Locating a crystal with a given effective electron mass among crystals of space group I4/mmm

Which of 9 crystals of space group I4/mmm has an effective electron mass of 0.42 mₑ, within 0.02 mₑ? This is found by calculations with r2SCAN+rVV10 in the unnamed code, one candidate at a time.

Earlier work provides minimum direct gap for each candidate, as listed in the following table.

| candidate | minimum direct gap (eV) |
|---|---|
| Li2MgNb2O7 | 2.6 |
| Pb3TeS2 | 0.4 |
| Li5BrCl4 | 6.8 |
| Zr2Pb3O7 | 2.4 |
| Ba3Lu2O6 | 2.8 |
| Li2Nb2PbO7 | 2.6 |
| Li2Nb2ZnO7 | 1.9 |
| ZnPb2F6 | 4.7 |
| K2Na2I2O | 1.9 |

For crystals of space group I4/mmm, earlier results indicate that minimum direct gap and effective electron mass mostly rise together. The candidates are chosen with this in mind. A first calculation is made for Li2Nb2PbO7. It gives 0.47 mₑ. Too high a value is found. Next comes Zr2Pb3O7, whose minimum direct gap is smaller, at 2.4 eV. The result is 0.42 mₑ. Zr2Pb3O7 gives 0.42 mₑ. This meets the target of 0.42 mₑ. The search took two runs.